**Screening nitrogen-doped crystals that contain boron by substitution energy**

Among 10 nitrogen-doped crystals that contain boron, you look for a substitution energy of -4.224 eV, with a tolerance of 0.100 eV. The calculations run one by one in the unnamed code with r2SCAN.

We start from known values. The next table gives the change in volume per atom of each candidate from earlier work.

| candidate | crystal structure | defect | change in volume (%) |
|---|---|---|---|
| VB2 | P6/mmm | N-doped, cell of 24 atoms | 0.8 |
| Mo3B | Cmcm | N-doped, cell of 24 atoms | -0.8 |
| BaGeB2O6 | R-3 | N-doped, cell of 40 atoms | 0.6 |
| ScB2 | P6/mmm | N-doped, cell of 24 atoms | -1.9 |
| AlMoB | Cmcm | N-doped, cell of 30 atoms | 1.4 |
| Sc3InB | Pm-3m | N-doped, cell of 35 atoms | -2.2 |
| B13C2 | R-3m | N-doped, cell of 60 atoms | -0.6 |
| Ga3BSbP3 | Pmm2 | N-doped, cell of 32 atoms | -1.1 |
| LaRh3B | Pm-3m | N-doped, cell of 40 atoms | -0.2 |
| ThB2C | R-3m | N-doped, cell of 24 atoms | -1.3 |

For nitrogen-doped crystals that contain boron, previous calculations show that change in volume per atom and substitution energy mostly rise together. A larger change in volume per atom thus points to a higher substitution energy, and we choose accordingly.

1. N-doped AlMoB comes first, with a substitution energy of 3.165 eV.
2. The value is too high. Next is N-doped ScB2, whose change in volume per atom of -1.9 % is smaller, and the result is 0.731 eV.
3. The result lies above the target. You move to a smaller change in volume per atom and pick N-doped Sc3InB (-2.2 %), which yields -4.170 eV.

The value is close enough to -4.224 eV, so this crystal is the answer.